Goal: find the biaxial strain in the (001) plane at which Fe2NiPd (P4/mmm) has a mean nearest-neighbour distance of 2.5673 Å within 0.0030 Å, using MACE-MPA-0 calculations in MACE 0.3.16. Sampling is restricted to -1.5, 0, +1.5 and +3 %, with nothing in between.

At +1.5 %, the first run gives 2.6304 Å. So far the result is too high. Because stretching a crystal usually moves its atoms apart, the search turns to 0 %. The run there gives 2.6071 Å. Drawing a straight line through the last two points puts the target near -2.6 %, so -1.5 % comes next and gives 2.5680 Å. This falls within the tolerance, so the search for 2.5673 Å ends with three runs.